## Tuning the maximum atomic spin moment of MnGaRu2 (Heusler) by biaxial strain in the (10-10) plane

The question is at which biaxial strain in the (10-10) plane the maximum atomic spin moment of MnGaRu2 (Heusler) reaches 2.547 μB, within 0.005 μB. We answer it with PBEsol calculations in the unnamed plane-wave code. No settings other than -1.5, -0.75, 0, +0.75 and +1.5 % can be used for a run.

We start at +1.5 % and obtain 2.571 μB. The first run used a setting at one end of the available range, and its result came out too high. Only settings on one side are left to try, so the next run uses 0 %. It gives 2.524 μB. The last two runs, joined by a straight line, point to roughly +0.73 %. At +0.75 %, the nearest setting available, the result is 2.548 μB. The target is reached within the tolerance after three runs, and the search is complete.

The table below lists every run described above, in the order in which it was made.

```json
[
  {"strain (%)": 1.5, "max. spin moment of an atom (μB)": 2.571},
  {"strain (%)": 0, "max. spin moment of an atom (μB)": 2.524},
  {"strain (%)": 0.75, "max. spin moment of an atom (μB)": 2.548}
]
```